You wanted to know at which biaxial strain in the (0001) plane Mg2ZnCd4S7 (R-3m) has a density of 5.121 g/cm³, to within 0.010 g/cm³. I ran PET-OMAD-S in UPET 0.3.1 at several settings to find out. The setup allows runs at -2, -1, 0, +1 and +2 %, but not at any other setting.

The run at +1 % came first, with 4.995 g/cm³. With the current value too low, and given that stretching a crystal usually lowers its density, the sensible next step was −1 %. It produced 5.115 g/cm³. With that, the target of 5.121 g/cm³ is met within the tolerance, and the search is done.